**Selection of films with (100) faces by ionisation energy**

Question: which of 12 films with (100) faces has an ionisation energy of 7.091 eV, within 0.200 eV? Method: HSEsol in VASP, one candidate per run. Before these calculations, each structure had been relaxed with PBEsol. Earlier calculations give the band gap of each candidate. They are listed below.

```
candidate         crystal structure                    film  band gap (eV)
CuAgO(100)                   P4_322                   8.8 Å           0.67
LiCuBr2(100)                 Pmn2_1                   6.0 Å           3.87
SiGe(100)                      Pmma         7.9 Å, H-capped           1.85
Zn3Hg3Se4S2(100)                  –  11 Å, S at the surface           1.77
HfTiO4(100)                      C2                   4.9 Å           5.52
Ca2ZrGeB2P2(100)                  –  8 Å, Zr at the surface           0.45
ZrO2(100)                         –   7 Å, O at the surface           4.98
SnPb2S3(100)                   Immm                   8.3 Å           1.50
GaInP2(100)                  Pmn2_1                   4.0 Å           2.68
SiO2(100)                    rutile                   8.4 Å           6.61
Al2AsP(100)                  Pmn2_1                   5.9 Å           0.91
HgCdTe2(100)                 Pmn2_1                   6.9 Å           2.11
```

Among films with (100) faces, those with a larger band gap mostly have a higher ionisation energy. The search uses this as a guide.

The first run is for HfTiO4(100). Its ionisation energy is 9.188 eV. This is too high. A crystal with a smaller band gap is next: GaInP2(100), with 2.68 eV. It gives 6.181 eV. By a straight line through the last two results, the target lies at a band gap of about 3.54 eV. Among those not yet calculated, LiCuBr2(100) is closest, with 3.87 eV. Its result is 6.484 eV. Too low. ZrO2(100) is chosen next for its larger band gap of 4.98 eV. The result is 6.955 eV. This crystal is the match. The search took four runs.